## Finding the biaxial strain in the (010) plane at which Al3GaCd2S8 (C2) reaches a target band gap

The question: at which biaxial strain in the (010) plane does the band gap of Al3GaCd2S8 (C2) reach 2.85 eV, within 0.02 eV? We answer it with r2SCAN calculations in GPAW. Only 0, +1.5, +3 and +4.5 % can be used as settings.

Starting at 0 % gives 3.11 eV. The first run used the setting at one end of the range, and its value came out too high. Only settings on one side remain, so +3 % is next. It gives 2.85 eV. That is close enough to 2.85 eV. We stop here.